Adjustment of the pressure to reach a chosen density for ZrHfSiO6 (P2)

Target: a density of 3.595 g/cm³ for ZrHfSiO6 (P2), within 0.004 g/cm³. The setting varied is pressure, and each run is carried out with PBEsol in VASP. The workflow supports runs at the following settings only: 0, 0.5, 1, 1.5 and 2 GPa.

Starting at 1 GPa gives a value of 3.555 g/cm³.

At this point the result is too low. It is known that pressure raises the density, so the search moves to 1.5 GPa, obtaining 3.576 g/cm³.

A linear estimate from the last two results puts the target at roughly 1.95 GPa, so the next run is at 2 GPa. It gives 3.597 g/cm³.

That is within the tolerance of the target value, and no further runs are needed.